## Crystals of space group P-31m screened for density

Which of 13 crystals of space group P-31m has a density of 12.8 g/cm³, within 0.4 g/cm³? The density is calculated with LDA in VASP, one candidate at a time. Already known for all candidates is the mean atomic mass, listed here:

| candidate | mean atomic mass (u) |
|---|---|
| W2Si | 132 |
| AlPbTe3 | 123 |
| Ta2N | 125 |
| Nb2C | 66 |
| MgSn2I3Br3 | 98 |
| Nb2N | 67 |
| AlGeTe3 | 96 |
| Mo2C | 68 |
| Nb6CN2 | 66 |
| V6CN2 | 38 |
| W2C | 127 |
| Ta2C | 125 |
| MgSn2Br6 | 82 |

The choice is guided by earlier results. For crystals of space group P-31m, a higher mean atomic mass mostly means a higher density.

The search begins with V6CN2. The result is 6.3 g/cm³. Since the result is too low, the next choice is MgSn2Br6, with a higher mean atomic mass of 82 u. The calculation gives 4.6 g/cm³. With MgSn2Br6, the value went the wrong way. The mean atomic mass alone does not decide the outcome. We go on. Since the result is too low, the next choice is W2Si, with a higher mean atomic mass of 132 u. The calculation gives 12.7 g/cm³. This crystal is the one we were looking for. The search ends after three runs.